# Finding a crystal with a chosen Young's modulus among crystals that contain titanium

Among 12 crystals that contain titanium, which one reaches a Young's modulus of 226.3 GPa, within 6.0 GPa? We calculate the Young's modulus with PET-OMat-S in UPET 0.3.1, candidate by candidate.

For each candidate, earlier calculations provide the volume per atom. These values are collected below.

```
candidate            volume per atom (Å³)
TiCo4Mo (F-43m)                      12.1
TiCoAg2 (P4mm)                       15.8
TiMnRhGe (F-43m)                     13.4
Ti6CrAlC4 (P-6m2)                    12.4
TiVW (Imma)                          16.1
TiAlRu6 (Pmm2)                       14.1
TiNb3O8 (P2/m)                       11.9
TiTaPt2Si4 (P2/m)                    15.3
Ti8Si7Ge (Pmmm)                      14.9
Ti5TaSi2C4 (P-3m1)                   12.3
HfTiNi2Sn2 (Pmn2_1)                  18.3
HfTiTa2Si4 (Pmmm)                    16.0
```

For crystals that contain titanium, volume per atom and Young's modulus tend to move in opposite directions. A larger volume per atom mostly means a lower Young's modulus. This trend steers the search.

The search begins with Ti5TaSi2C4, which gives 313.2 GPa. We are above the target. We pick a crystal with a larger volume per atom. That is Ti8Si7Ge, with 14.9 Å³, and it gives 139.4 GPa. The linear estimate from the last two results is a volume per atom of about 13.6 Å³. Among the remaining candidates, TiMnRhGe is nearest, with 13.4 Å³. The result is 262.1 GPa. Drawing a straight line through the last two results gives about 13.8 Å³ for the volume per atom. Of those left, TiAlRu6 (14.1 Å³) is nearest: 146.5 GPa. The search ends here without a match. From the results so far and the rule that guided the search, the wanted crystal should have a volume per atom between 13.4 Å³ and 14.1 Å³. None of the untried candidates has a volume per atom in that range. The closest result was that of TiMnRhGe, at 262.1 GPa.